## Matching a required density within crystals that contain rhodium

The question is which of 15 crystals that contain rhodium has a density of 4.2 g/cm³, within 0.3 g/cm³. I calculate the density with PBE in VASP 6.6.1, one candidate at a time. Known values of the mean atomic mass for all candidates:

| candidate | structure | mean atomic mass (u) |
|---|---|---|
| NaAl2Rh3 | P6/mmm | 64 |
| Li2Rh | P1 | 39 |
| NaRhH6 | Pm-3 | 16 |
| ZnRhSe3 | cubic perovskite | 81 |
| NaRh | WC type | 63 |
| TaRhN2 | P4/mmm | 78 |
| Al5Rh | F-43m | 40 |
| RhPb3 | Cu3Au type | 181 |
| Sm2RhB2 | P6/mmm | 85 |
| Al2Rh | P4/mmm | 52 |
| Al2Rh | P4_2/nmc | 52 |
| Y3Rh | Cu3Au type | 92 |
| RhOs | R-3m | 147 |
| NbRh | Pmma | 98 |
| CsRh3 | Im-3m | 110 |

My choice follows a trend from earlier results for crystals that contain rhodium: a higher mean atomic mass mostly means a higher density.

1. First run: ZnRhSe3, giving 5.7 g/cm³.
2. The value lies above the target, which points to a lower mean atomic mass. The next candidate is NaAl2Rh3, with 64 u, and it yields 6.2 g/cm³.
3. This is against the rule of thumb: NaAl2Rh3 lies further from the target than before. Other factors besides mean atomic mass play a part, so I keep searching. Since the result is above the target, I picked a crystal with a lower mean atomic mass: Al5Rh, at 40 u. It gives 4.1 g/cm³.

That matches the target of 4.2 g/cm³, and the search ends after three runs.